This search asks which of 14 crystals that contain zinc has a density of 12.4 g/cm³ to within 0.2 g/cm³. Candidates are calculated one by one with MACE-MPA-0, using MACE 0.3.16.

The mean atomic mass is already known for every candidate and is listed below.

```
candidate	structure	mean atomic mass (u)
Zn2Cd3SnO6	P3m1	57
ZnAu2O4	I4_1/amd	75
Zn2SO	Cm	45
CsZn4P3	P4/mmm	61
Zn6SeS5	C2/m	53
ZnSiBiSb	I2_12_12_1	106
MgZnGe2O4	Cmmm	37
Zn4CdAu2Ir	R-3m	120
MnZnSeS	Cm	58
Zn3Ni12Ge	Im-3m	61
ZnCd3S4	Pm	66
PrZn5	P6/mmm	78
MgZnO2	I4_1/amd	30
ZnCo2Sn	P4/mmm	75
```

Earlier results for crystals that contain zinc show that those with a higher mean atomic mass mostly have a higher density. This guides the choice of candidates.

1. For Zn2Cd3SnO6, the first candidate, the density is 6.0 g/cm³.
2. The result is below the target. Next is ZnSiBiSb, with a higher mean atomic mass of 106 u, which gives 5.9 g/cm³.
3. The result for ZnSiBiSb moved away from the target, against the rule of thumb. So the mean atomic mass is not all that counts. We continue the search. Since the value is too low, we move to Zn4CdAu2Ir, which has a higher mean atomic mass (120 u). The result is 12.5 g/cm³.

The search ends here, since this crystal is the one sought.